I look for a density of 13.67 g/cm³, within 0.10 g/cm³, among 13 crystals that contain hafnium. Each candidate is calculated separately with r2SCAN in VASP 6.6.1. The mean atomic mass is known in advance for all candidates:

```
candidate          mean atomic mass (u)
HfSiGePbO8 (P-1)                     51
ZrHf2NbSi4 (Pmm2)                    82
Hf2V2Si3Ge (Pm)                      77
ZrHfO4 (Pmn2_1)                      56
Hf7VSi8 (Pmmm)                       95
ZrHf2TaSi4 (Pmmm)                    93
Hf2WC3 (I4/mmm)                      96
KHf2BiO6 (I-42m)                     70
HfTa2NbO8 (Pmmm)                     63
HfSn3O8 (C222)                       55
Sr2HfTiO6 (Fm-3m)                    50
ZrHfS4 (I-4m2)                       66
Ba3HfTiO7 (I4mm)                     63
```

My choice follows earlier results for crystals that contain hafnium, in which the density is mostly higher where the mean atomic mass is higher. Starting with HfTa2NbO8: 8.78 g/cm³. Too low a result was obtained, and the next candidate, Hf2WC3, was picked for its higher mean atomic mass of 96 u. Its result is 13.73 g/cm³. This crystal fits, which ends the search.